We search 13 crystals of two elements for a basal-plane lattice thermal conductivity at 300 K of 24 W/(m K), within 2 W/(m K), calculating one candidate at a time with PBEsol in GPAW 26.7.0.

Known from earlier work, the Debye temperature of each candidate is shown below.

| candidate | structure | elastic Debye temperature (K) |
|---|---|---|
| CdTe | wurtzite | 160.2 |
| ZnS | P6_3mc | 355.2 |
| ZrO2 | P4_2/nmc | 527.3 |
| SnO2 | rutile | 521.9 |
| ZnO | wurtzite | 390.1 |
| Si2Ge | I4_1/amd | 494.2 |
| MgS | wurtzite | 346.2 |
| Si2Sn | I-4m2 | 377.2 |
| GeSe | R3m | 293.2 |
| ZnSe | wurtzite | 271.1 |
| GeC | wurtzite | 728.6 |
| ZnTe | zinc blende | 225.9 |
| InP | wurtzite | 293.5 |

Among crystals of two elements, a higher Debye temperature has mostly gone with a higher basal-plane lattice thermal conductivity at 300 K in earlier results, and the search uses this.

1. Starting with GeC, we obtain a basal-plane lattice thermal conductivity at 300 K of 254 W/(m K).
2. Too high. The next candidate should have a lower Debye temperature, so we take CdTe (160.2 K). Its result is 5 W/(m K).
3. Based on a straight line through the last two values, the target lies at a Debye temperature of approximately 203.6 K. The closest candidate not yet calculated is ZnTe, at 225.9 K, and its result is 24 W/(m K).

The search stops here, since this crystal meets the requirement. It took three runs.